Aim: find which of 12 crystals that contain phosphorus has a maximum zone-centre phonon frequency without LO shift of 347.9 cm⁻¹, within 5.0 cm⁻¹. The maximum zone-centre phonon frequency without LO shift is calculated with SevenNet-0 in SevenNet 0.13.0, one candidate at a time. Earlier calculations give the mean nearest-neighbour distance of each candidate. The table lists them.

```
candidate    structure  mean nearest-neighbour distance (Å)
Ga2Sb2As3P         R3m                               2.5529
In8Sb3As2P3         Pm                               2.6514
TaWMoP3           P3m1                               2.4738
Co4SnP           P-6m2                               2.3822
Ga2In2SbP3          Cm                               2.4992
Cr3GaP           Pm-3m                               2.2883
MgGeP2           I-42d                               2.4093
Ga7Sb2P5           R3m                               2.4033
MoP            WC type                               2.4636
MoP2              C2/m                               2.4019
Th2AsPTe2        P-4m2                               3.0844
Y2CuPSe2         I-4m2                               2.6205
```

Guide for the search: in earlier results for crystals that contain phosphorus, the maximum zone-centre phonon frequency without LO shift is mostly lower where the mean nearest-neighbour distance is larger.

First candidate: Ga7Sb2P5. Its maximum zone-centre phonon frequency without LO shift comes out at 340.3 cm⁻¹.

The last result is too low, so the search moves to a smaller mean nearest-neighbour distance. MoP2 (2.4019 Å) gives 349.6 cm⁻¹.

This is the crystal we were looking for. No further candidate is needed.